### Identification of a crystal with a given volume per atom from among crystals of space group Pm-3m that contain phosphorus

Using LDA in Quantum ESPRESSO, the volume per atom is calculated for one candidate after another, in order to find which of 9 crystals of space group Pm-3m that contain phosphorus reaches 27.36 Å³ within 0.50 Å³.

Already known for all candidates is the mean atomic mass, listed in the table below.

```json
[
  {"candidate": "Y4AsP3", "mean atomic mass (u)": 65},
  {"candidate": "YP6", "mean atomic mass (u)": 39},
  {"candidate": "P", "mean atomic mass (u)": 31},
  {"candidate": "Al4AsP3", "mean atomic mass (u)": 34},
  {"candidate": "La4As3P", "mean atomic mass (u)": 101},
  {"candidate": "La4P3Te", "mean atomic mass (u)": 97},
  {"candidate": "Al4As3P", "mean atomic mass (u)": 45},
  {"candidate": "La4PTe3", "mean atomic mass (u)": 121},
  {"candidate": "La4AsP3", "mean atomic mass (u)": 90}
]
```

Since earlier results for crystals of space group Pm-3m that contain phosphorus show that a higher mean atomic mass mostly accompanies a larger volume per atom, this relation serves as a guide in choosing among the candidates. The first crystal calculated is YP6, with a result of 24.29 Å³. Since the value is too low, a candidate with a higher mean atomic mass is chosen, namely Al4As3P (45 u). The calculation gives 17.25 Å³. The rule of thumb fails for Al4As3P, whose result moved away from the target. The mean atomic mass is thus not decisive on its own, and further candidates are calculated. As the value falls short of the target, the next candidate should have a higher mean atomic mass. This is La4P3Te, at 97 u, which gives 27.69 Å³. As this agrees with the target value of 27.36 Å³ within the tolerance, this crystal is the one sought.